Determination of the thickness of a film with (11-20) faces at which MgSiN2 (P3m1) attains a specified ionisation energy

The aim is to find the thickness of a film with (11-20) faces at which MgSiN2 (P3m1) has an ionisation energy of 4.97 eV, to within 0.02 eV. Calculations were performed with PBEsol using VASP. Calculations are available only at the following settings: 6.2, 7.7, 9.3 and 10.8 Å.

At 9.3 Å, the initial calculation yields 4.69 eV.

This is below the target. Since one run does not show which direction to take, a second run is made at 10.8 Å, giving 4.58 eV.

The last step went the wrong way. A run on the other side, at 7.7 Å, gives 4.79 eV.

The direction was correct, but the target was not yet reached. At 6.2 Å, the result is 4.97 eV.

With this result the target of 4.97 eV is met within the tolerance, and the search ends.